### Pressure and the lattice parameter a of Cu (fcc)

This part of the data set records a search for the pressure that brings the lattice parameter a of Cu (fcc) to 3.474 Å, to within 0.004 Å, using calculations with PBEsol in Quantum ESPRESSO. Calculations in this data set can be run only at 0, 4, 8 and 16 GPa, and no intermediate settings are available.

Starting at 0 GPa, the value obtained is 3.558 Å. The result up to here was too high. Given that pressure usually shortens the lattice parameters, the appropriate next setting was 4 GPa, and it gave 3.530 Å. Moving in the same direction as before, since the previous step fell short, the next run at 16 GPa yields 3.471 Å. The result falls within the tolerance around the target 3.474 Å, which ended the search after three runs.